## Tuning the density of YAl4N5 (R-3m) by varying the biaxial strain in the (10-10) plane

The task is to find the biaxial strain in the (10-10) plane that gives YAl4N5 (R-3m) a density of 4.525 g/cm³ within 0.010 g/cm³. Each run is a PBE calculation in VASP. The set of possible settings is fixed: -1, 0, +1 and +2 %.

I started at 0 %, which gives 4.587 g/cm³. So far the value is too high. The next setting follows from the fact that stretching a crystal usually lowers its density, which points to +1 %. Its result is 4.521 g/cm³. That meets the target within the tolerance, and the search ends there.